For ZnSe (zinc blende), the share of Se replaced by Te is sought at which the Grüneisen parameter equals 0.820 within a tolerance of 0.001. The Grüneisen parameter is calculated with PET-OMAD-S using UPET. Calculations are available only at 0, 25, 50, 75 and 100 %.

Initially, a run is made at 50 %. It returns 0.817. The value lies below the target, but with only one point the direction in which to proceed is undetermined. A run at 0 % gives 0.738.

Since the previous step took the result further from the target, a setting on the other side is tried next. At 75 %, the result is 0.820. The result meets the target of 0.820 within the tolerance, so the search stops after three runs.